Locating a target in-plane stress for TaNbCN (P4/mmm) by scanning the biaxial strain in the (001) plane

The target is an in-plane stress of -14.265 GPa (within 2.000 GPa) for TaNbCN (P4/mmm). Calculations with MACE-MPA-0 in MACE locate the required biaxial strain in the (001) plane. Runs are available at -2.4, -1.2, +1.2 and +2.4 % and at no intermediate values.

A first calculation at +2.4 % returns 15.512 GPa.

At this stage the result is too high. It is known that more stretching needs more tensile stress. The search therefore moves to -1.2 %, which yields -9.674 GPa.

Next comes -2.4 %, the setting closest to the linear estimate of about -1.9 %. It gives -20.619 GPa.

Between the adjacent settings -2.4 % and -1.2 %, the results enclose the target of -14.265 GPa. Neither lies within the tolerance, however. The best available setting is -1.2 %, giving -9.674 GPa. A linear estimate puts the target at roughly -1.7 %.